## Matching a required electron affinity within a set of films that contain arsenic

Here the search runs over 12 films that contain arsenic. The aim is an electron affinity of 3.742 eV, within 0.030 eV, and each candidate is calculated separately with PBEsol in VASP 6.6.1.

Previous calculations provide the band gap for all candidates. They are shown in the table that follows.

| candidate | crystal structure | film | band gap (eV) |
|---|---|---|---|
| Al3In2As3P2(11-20) | R3m | 4.1 Å | 1.84 |
| AgAsPI(110) | Pmm2 | 5.5 Å | 0.34 |
| Ga2SbAs(11-20) | – | 8 Å, As at the surface | 0.73 |
| AlGa2As3(11-20) | P3m1 | 8.0 Å | 0.96 |
| Al2GaAsP2(010) | – | 12 Å, As at the surface | 1.00 |
| Al3In2AsP4(11-20) | R3m | 8.0 Å | 1.30 |
| AlGaAsN(11-20) | P3m1 | 5.4 Å | 0.49 |
| Al2GaAs2P(010) | Imm2 | 17.8 Å | 0.89 |
| AlInAsP(11-20) | R3m | 12.2 Å | 0.98 |
| AlIn4As5(11-20) | R3m | 4.2 Å | 1.56 |
| Al2InAs2P(010) | Cm | 4.1 Å | 1.84 |
| Al3SbAs2(100) | Imm2 | 8.3 Å | 0.96 |

Among films that contain arsenic, a larger band gap has mostly gone together with a smaller electron affinity in earlier results, and the search makes use of this.

The search starts with AlGaAsN(11-20). Its electron affinity is 4.618 eV.

This is too high, so the next candidate should have a larger band gap: Al3In2As3P2(11-20), with a band gap of 1.84 eV. It gives 3.746 eV.

Since the result is within the tolerance, the search has found its crystal.